## Formation energy screening across crystals of four elements

Question: which of 12 crystals of four elements has a formation energy of -1.44 eV/atom, within 0.10 eV/atom? The formation energy is calculated with SevenNet-0 in SevenNet 0.13.0, one candidate at a time.

For each candidate, the mean nearest-neighbour distance from earlier calculations is as follows.

| candidate | mean nearest-neighbour distance (Å) |
|---|---|
| Sr4HfNb3O12 (P-1) | 2.16 |
| CaCuSO (Pmmm) | 2.25 |
| Ti2SnPbO6 (Fm-3m) | 2.14 |
| HfTiCN (I-4m2) | 2.19 |
| Ca3Ta4SnO14 (R-3m) | 2.07 |
| BaSr2Zr3O9 (P-3m1) | 2.26 |
| MnNiPtRu (Pmmm) | 2.58 |
| La2LuY3O9 (P3m1) | 2.32 |
| InCuAgIr (Pmmm) | 2.77 |
| Mn3Cu3Sb2P (P3m1) | 2.50 |
| MgZnCd2O4 (P4/mmm) | 2.29 |
| EuPdPtAs2 (P4/nmm) | 2.67 |

For crystals of four elements, earlier results indicate that the formation energy is mostly higher when the mean nearest-neighbour distance is larger. This is used to select candidates.

1. BaSr2Zr3O9 is taken first. Result: -3.24 eV/atom.
2. The result is too low. MnNiPtRu, with a larger mean nearest-neighbour distance of 2.58 Å, follows and gives -0.11 eV/atom.
3. From the last two results, a linear estimate places the target at a mean nearest-neighbour distance of about 2.44 Å. The candidate nearest to this is Mn3Cu3Sb2P, with a mean nearest-neighbour distance of 2.50 Å. It gives 0.11 eV/atom.
4. The rule fails for Mn3Cu3Sb2P, whose result is further from the target. The mean nearest-neighbour distance is not all that counts. Since the result exceeds the target, the search turns to MgZnCd2O4, whose mean nearest-neighbour distance is smaller, at 2.29 Å. Its result is -1.43 eV/atom.

The target of -1.44 eV/atom is met by MgZnCd2O4, at -1.43 eV/atom. Total: four runs.